# Longitudinal speed of sound among crystals of three elements

The task is to find, among 12 crystals of three elements, one with a longitudinal speed of sound of 4.2 km/s, within 0.2 km/s. Candidates are calculated one by one with PBEsol in GPAW 26.7.0. The mean atomic mass is known for every candidate. It is given below:

| candidate | structure | mean atomic mass (u) |
|---|---|---|
| AlGaS3 | C2/m | 39 |
| GaAlAs2 | P3m1 | 62 |
| CsPbCl3 | cubic perovskite | 89 |
| GaAgSe2 | I-42d | 84 |
| ScNiBi | half-Heusler | 104 |
| CsMgSb | P4/nmm | 93 |
| ScInN2 | P4/mmm | 47 |
| Ba3PbO | Pm-3m | 127 |
| TiAl2Rh | P3m1 | 51 |
| Al2GaSb3 | I-4m2 | 81 |
| TiTaAl6 | Cmmm | 49 |
| MgAgBi | half-Heusler | 114 |

For crystals of three elements, mean atomic mass and longitudinal speed of sound mostly move in opposite directions in earlier results. A higher mean atomic mass thus points to a lower longitudinal speed of sound. This rule is limited to crystals of three elements. The first candidate is CsMgSb. Its longitudinal speed of sound comes out at 2.9 km/s. Too low. Next comes GaAlAs2, whose mean atomic mass is lower at 62 u. Its result is 5.3 km/s. A straight line through the two latest results hits the target at a mean atomic mass of roughly 76 u. The best match left is Al2GaSb3 with 81 u. Its value is 4.5 km/s. The last two results, joined by a straight line, suggest a mean atomic mass of about 88 u. Next is CsPbCl3, whose mean atomic mass of 89 u comes nearest. It gives 3.0 km/s. By a linear estimate, the target corresponds to a mean atomic mass of about 83 u. Among those left, GaAgSe2 (84 u) is closest. The calculation gives 3.9 km/s. The range from 81 u to 84 u is where the wanted mean atomic mass should lie. That range follows from the results so far and the rule that guided the search. It contains no untried candidate. The closest result was 4.5 km/s, for Al2GaSb3. The search ends here without a match.